### Which of the crystals that contain indium has the wanted minimum direct gap?

We want to find, among 9 crystals that contain indium, a crystal with a minimum direct gap of 2.61 eV, allowing 0.10 eV either way. The minimum direct gap is calculated one candidate after another with HSEsol in VASP. The calculations were done on structures relaxed beforehand with a separate method, r2SCAN. The table below gives the mean atomic mass of each candidate, which is known in advance.

```
candidate           mean atomic mass (u)
Al5InN6 (P2/m)                        28
In5BN6 (P3m1)                         56
Y2ScInN4 (P4mm)                       49
Sc2AlInN4 (P-4m2)                     36
Ga5InN6 (P2/m)                        46
InN (wurtzite)                        64
Ga3In4Sb4As3 (Cm)                     99
AlIn2P3 (P3m1)                        58
AlGa3In2Sb6 (P3m1)                   100
```

For crystals that contain indium, earlier results indicate that mean atomic mass and minimum direct gap mostly run against each other. A higher mean atomic mass tends to mean a smaller value of minimum direct gap, and we let this steer the search.

First we calculate Y2ScInN4 and obtain a minimum direct gap of 1.39 eV. The value lies below the target, so the next candidate should have a lower mean atomic mass. We take Sc2AlInN4, with 36 u, and obtain 2.82 eV. A linear estimate from the last two points places the target at a mean atomic mass of roughly 38 u. We therefore take Ga5InN6 (46 u), the nearest of those left, and obtain 1.80 eV. We now check whether any candidate remains worth computing. The results collected so far, interpreted through the rule that guided the search, indicate that the wanted crystal has a mean atomic mass between 36 u and 46 u. Among the untried candidates there is none with a mean atomic mass in that range, so the search for 2.61 eV ends here after three runs. The closest value we reached was 2.82 eV, belonging to Sc2AlInN4.